We searched for the share of Mo replaced by Nb that gave TiMo7 (Cmmm) a lattice parameter b of 8.8541 Å, within 0.0010 Å. The calculations used PBEsol in GPAW. Runs were possible only at 0, 3.57, 7.14 and 14.29 %.

A first run at 0 % came out at 8.8263 Å.

The first run had used the setting at one end of the range. Its result was too low. Only settings on one side were left. The next was 3.57 %. It gave 8.8314 Å.

The result improved but did not reach the target. At 7.14 %, further along, we got 8.8513 Å.

We had moved the right way, though not enough. A run at 14.29 % gave 8.8538 Å.

That fell within the tolerance. No further run was needed.